Question: which of 11 crystals of three elements has a volume per atom of 21.18 Å³, within 0.60 Å³? Volume per atom was calculated one candidate at a time with HSE06 in VASP. For guidance, the known mean atomic mass of every candidate is listed below.

| candidate | structure | mean atomic mass (u) |
|---|---|---|
| TiIrSb | half-Heusler | 120.6 |
| MgGa2O4 | spinel | 32.5 |
| Al2PN | P3m1 | 24.7 |
| Sn2PbS3 | P-3m1 | 90.1 |
| SiSn5N8 | Pm | 52.4 |
| Pt4Se3S | P-1 | 131.2 |
| GaAuTe2 | I-42d | 130.5 |
| Ca2TeS | R-3m | 60.0 |
| CdPb4Te5 | C2/m | 157.9 |
| CdSiP2 | I-42d | 50.6 |
| AlIn3O4 | Amm2 | 54.4 |

In crystals of three elements, the mean atomic mass and volume per atom have mostly moved together in earlier results: a higher mean atomic mass, a larger volume per atom. That is used to pick the next candidate.

First candidate: MgGa2O4, with a volume per atom of 10.38 Å³. Below target, so the next candidate has a higher mean atomic mass: Sn2PbS3 at 90.1 u. It gives 25.18 Å³. Linear estimate from the last two points: mean atomic mass about 74.5 u. Nearest candidate left: Ca2TeS at 60.0 u. Result: 27.57 Å³. Contrary to the rule of thumb, Ca2TeS lands further from the target, so more than mean atomic mass matters. Since the value is too high, a lower mean atomic mass is needed. CdSiP2, with 50.6 u, gives 21.21 Å³. This crystal meets the target within the tolerance. Total: four runs.